Exercise: the density of Ti2Nb2VN5 (R3m) as a function of the biaxial strain in the (0001) plane

Suppose we need Ti2Nb2VN5 (R3m) with a density of 7.057 g/cm³, within 0.008 g/cm³. Which biaxial strain in the (0001) plane achieves this? Calculations with LDA in VASP 6.6.1 will tell. Calculations are available only at the following settings: 0, +0.5, +1 and +1.5 %.

The first run, at 0 %, gives 7.080 g/cm³.

Physics tells us that stretching a crystal usually lowers its density. With the current value too high, the search moves to +0.5 %, which gives 7.042 g/cm³.

No setting meets the target of 7.057 g/cm³. Its value falls between the results for 0 % and +0.5 %, which are neighbours, but both miss it. Of the two, +0.5 % comes closest at 7.042 g/cm³, and linear interpolation places the target at about +0.30 %.